The question was which of 14 aluminium-doped crystals had a maximum gap near the Fermi level of 5.05 eV, within 0.20 eV. The maximum gap near the Fermi level was calculated with PBE in CP2K, one candidate at a time.

The table below lists the distance to the site's neighbours of the candidates, taken from earlier calculations.

| candidate | crystal structure | defect | mean distance to neighbours (Å) |
|---|---|---|---|
| Si7Ge | P-43m | Al-doped, cell of 64 atoms | 2.4274 |
| Sc3InN4 | Pmmm | Al-doped, cell of 32 atoms | 2.1762 |
| Pb3Se2S | Immm | Al-doped, cell of 30 atoms | 2.6236 |
| Si3Ge | Pm | Al-doped, cell of 24 atoms | 2.4431 |
| LuSc2F9 | Cmmm | Al-doped, cell of 24 atoms | 1.8675 |
| SiGeO4 | Cmmm | Al-doped, +1% biaxial strain in the (001) plane, cell of 24 atoms | 1.8930 |
| SnPb2O4 | P4_2/mbc | Al-doped, cell of 28 atoms | 1.9899 |
| SnPbTeS | R3m | Al-doped, cell of 28 atoms | 2.4005 |
| SnS2 | Fd-3m | Al-doped, cell of 24 atoms | 2.4683 |
| Si3GeO8 | P2/m | Al-doped, cell of 48 atoms | 1.8912 |
| GeAsSe | – | Al-doped, sheet, cell of 24 atoms | 2.4683 |
| SiGe | R3m | Al-doped, +0.5% biaxial strain in the (0001) plane, cell of 32 atoms | 2.4420 |
| SiO2 | P4_2/mnm | Al-doped, cell of 48 atoms | 1.8724 |
| TiSiC2 | P3m1 | Al-doped, cell of 36 atoms | 2.0055 |

Among aluminium-doped crystals, a larger distance to the site's neighbours had mostly gone with a smaller maximum gap near the Fermi level in earlier results. The choice of candidates followed this trend.

1. Starting with Al-doped Si7Ge, the calculation gave 0.43 eV.
2. The value lay below the target. The next candidate therefore had a smaller distance to the site's neighbours: Al-doped LuSc2F9, with 1.8675 Å, which gave 5.86 eV.
3. By a linear estimate through the last two results, the target lay at a distance to the site's neighbours of about 1.9510 Å. Of those not yet calculated, Al-doped SnPb2O4, at 1.9899 Å, came closest. It gave 1.97 eV.
4. A linear estimate from the last two results placed the target near a distance to the site's neighbours of 1.8930 Å. The closest remaining candidate was Al-doped SiGeO4, with 1.8930 Å, which gave 2.54 eV.
5. As the value was below the target, Al-doped SiO2 was calculated next, having a smaller distance to the site's neighbours, 1.8724 Å. It gave 4.92 eV.

The crystal examined last was accordingly the one being looked for.